## Finding the biaxial strain in the (0001) plane that gives GaInO3 (P6_3/mmc) a desired density

This section seeks the biaxial strain in the (0001) plane at which GaInO3 (P6_3/mmc) attains a density of 6.603 g/cm³, to within 0.010 g/cm³, using PBEsol as implemented in VASP 6.6.1. Calculations are available only at -2, -1, 0, +1 and +2 %, so the answer can be given only in terms of these settings.

The first run, at 0 %, gives 6.672 g/cm³.

It is established that stretching a crystal usually lowers its density. As the value found up to this point is too high, the search continued at +2 %, where the calculation gave 6.541 g/cm³.

The last two runs, joined by a straight line, suggest that the target lies at about +1.1 %. The next run therefore uses +1 %, the nearest setting available, and gives 6.604 g/cm³.

The result is thus within the tolerance, which concludes the search after three runs.